Which of 13 films that contain tungsten has a density of states near the Fermi level of 0.25 states/eV per atom, within 0.03 states/eV per atom? The density of states near the Fermi level is calculated with r2SCAN in the unnamed plane-wave code, one candidate at a time. Each candidate's mean nearest-neighbour distance is already known from earlier calculations, as listed below.

```
candidate        crystal structure                     film  mean nearest-neighbour distance (Å)
TiWPC(11-20)                   R3m                    6.3 Å                                2.166
TiW2(010)                     Cmmm                   20.2 Å                                2.682
Ta2WCN2(010)                  Amm2                    4.4 Å                                2.111
NbW2Mo(001)                      –   9 Å, Nb at the surface                                2.679
Ta2NbW5(100)                I4/mmm                    4.5 Å                                2.638
Ta3W2C5(110)                     –    8 Å, W at the surface                                2.000
V3Al2WC2(11-20)               P3m1                    7.3 Å                                2.141
W3SeO5(110)                      –  10 Å, Se at the surface                                2.024
W2SiC(11-20)                 P-6m2                   10.4 Å                                2.223
WO2(100)                    rutile                   12.5 Å                                1.928
WGe(001)                     P2_13                    5.0 Å                                2.539
CoRe2W(10-10)                    –    9 Å, W at the surface                                2.592
VW3Si6Ge2(100)                C2/m                   11.8 Å                                2.544
```

In earlier results for films that contain tungsten, mean nearest-neighbour distance and density of states near the Fermi level mostly rise together. A candidate with a larger mean nearest-neighbour distance is therefore expected to have a higher density of states near the Fermi level.

For NbW2Mo(001), the first candidate, the density of states near the Fermi level comes out as 0.66 states/eV per atom.

Too high. Next comes W2SiC(11-20), with a smaller mean nearest-neighbour distance of 2.223 Å. Result: 0.41 states/eV per atom.

A straight line through the last two results puts the target at a mean nearest-neighbour distance of about 1.931 Å. WO2(100) comes nearest among those left, at 1.928 Å, and gives 0.25 states/eV per atom.

This is the crystal that was looked for, so the search ends.